We look for a crystal with a density of 9.64 g/cm³, within 0.40 g/cm³, among 13 crystals that contain carbon, calculating one candidate after another with SevenNet-l3i5 in SevenNet.

The candidates and their known values of mean atomic mass are these:

| candidate | structure | mean atomic mass (u) |
|---|---|---|
| Si6Ge5C | P1 | 45 |
| NbSiC2 | P3m1 | 36 |
| HfC | zinc blende | 95 |
| ZrVWC2 | R3m | 70 |
| HfTa2NbC4 | C2/m | 85 |
| ZrTiMo2C4 | C2/m | 47 |
| ZrNbC | R3m | 65 |
| CrMoC2 | Pmm2 | 43 |
| HfW2C3 | P-3m1 | 97 |
| VW3CN3 | P3m1 | 82 |
| Ta2NbVC4 | P-6m2 | 69 |
| Si2CO6 | C2 | 18 |
| VGaC2 | P3m1 | 36 |

The choice is guided by what earlier results show for crystals that contain carbon: those with a higher mean atomic mass mostly also have a higher density.

Beginning with Si6Ge5C, we obtain a density of 3.58 g/cm³. That is too low, so the next candidate should have a higher mean atomic mass: HfTa2NbC4, with 85 u. It gives 12.20 g/cm³. From the last two results, the linear estimate is a mean atomic mass of about 73 u. ZrVWC2 comes nearest among those not yet tried, with 70 u, and gives 9.31 g/cm³. With that result, the search has found its crystal, after three runs.